## Biaxial strain in the (001) plane required for a target mean nearest-neighbour distance in MgCd2HgS4 (I-42m)

To find the biaxial strain in the (001) plane giving MgCd2HgS4 (I-42m) a mean nearest-neighbour distance of 2.5097 Å (tolerance 0.0005 Å), a series of PET-OMat-S calculations was run in UPET. Only the settings -1, -0.5, 0, +0.5 and +1 % can be run.

At −1 %, the calculated value is 2.5059 Å.

So far the value is too low. It is known that stretching a crystal usually moves its atoms apart. The next setting is therefore −0.5 %, which gives 2.5084 Å.

The target has not yet been reached in this direction, and 0 % is tried next. The result is 2.5109 Å.

Of the available settings, −0.5 % and 0 % are neighbours whose results lie on either side of the target of 2.5097 Å, both outside the tolerance. 0 % gives the closest value, 2.5109 Å. The target would be reached at about −0.24 % on a straight line between the two results.